## V2GaN (P6_3/mmc) and the strain along [0001] under uniaxial stress needed for a target transverse strain

At which strain along [0001] under uniaxial stress does the transverse strain of V2GaN (P6_3/mmc) reach 0.82 %, within 0.08 %? Calculations with PBE in Quantum ESPRESSO 7.5 answer this. Only the settings -2, -1, +1 and +2 % are available for calculation.

Starting at -1 %, we get 0.40 %.

The value so far is too low. Since a crystal that is stretched in one direction usually shrinks across it, the next run moves to -2 %, which gives 0.77 %. This one is within the tolerance, and the search finishes.